Volume per atom of NbCr2Si6 (C222) versus biaxial strain in the (001) plane: search for a target value

Runs with PBE in VASP determine at which biaxial strain in the (001) plane the volume per atom of NbCr2Si6 (C222) comes to 12.74 Å³, within 0.04 Å³. The available settings are limited to -2, -1, 0, +1 and +2 %.

A first run at +1 % gives 13.13 Å³. The current value is too high, and stretching a crystal usually gives it more volume. The search therefore moves to -1 %, which yields 12.73 Å³. The result is within tolerance, which ends the search after two runs. An interpolation between runs gives about -0.95 % for exactly 12.74 Å³.